### Tuning the volume per atom of SrBi2O6 (P-31m) by pressure

At which pressure does SrBi2O6 (P-31m) have a volume per atom of 14.861 Å³? Tolerance 0.100 Å³. Runs use PBEsol in the unnamed code. Settings are limited to 0, 3, 6, 9 and 12 GPa. Other values cannot be run.

Initial setting 0 GPa. Got 15.954 Å³. So far the value is too high. We know that pressure lowers the volume per atom. That points to 3 GPa, which gives 15.346 Å³.

By a straight line through the last two points, the target lies at about 5.4 GPa. The run at 6 GPa, the closest setting available, gives 14.839 Å³. The result is within the tolerance. The search is finished after three runs.